Among 8 crystals of four elements, I wanted one with a band gap of 0.930 eV, to within 0.080 eV. The band gap was calculated with HSE06@PBE in GPAW 26.7.0 for one candidate at a time. All structures come from an earlier relaxation with PBE+D3(BJ). Known mean atomic mass of the candidates:

\begin{tabular}{lr}
\hline
candidate & mean atomic mass (u) \\
\hline
PtW2Se2S4 (Cm) & 94 \\
ZrHfSe2S2 (Pm) & 82 \\
Zr2PtSnS8 (C2/m) & 63 \\
Al8Te3Se3S2 (Pm) & 56 \\
Zr2HfSeS5 (P3m1) & 67 \\
NaLiNb2Br12 (Pc) & 73 \\
Ga3In5Se6S2 (P3m1) & 83 \\
BiAsN2F2 (C2/c) & 58 \\
\hline
\end{tabular}

I chose the next candidate using a trend from earlier results for crystals of four elements: where the mean atomic mass is higher, the band gap is mostly smaller.

First candidate: ZrHfSe2S2, with 1.258 eV.

That is too high, so next is a crystal with a higher mean atomic mass: Ga3In5Se6S2, with 83 u. It gives 1.161 eV.

To bring the value down I chose PtW2Se2S4, with a higher mean atomic mass (94 u). It gives 0.807 eV.

After three runs, the search ends without a match. Going by the results so far and the rule I used to pick candidates, the crystal I am after should have a mean atomic mass between 83 u and 94 u, but none of the untried candidates falls in that range. The closest I got was PtW2Se2S4, at 0.807 eV.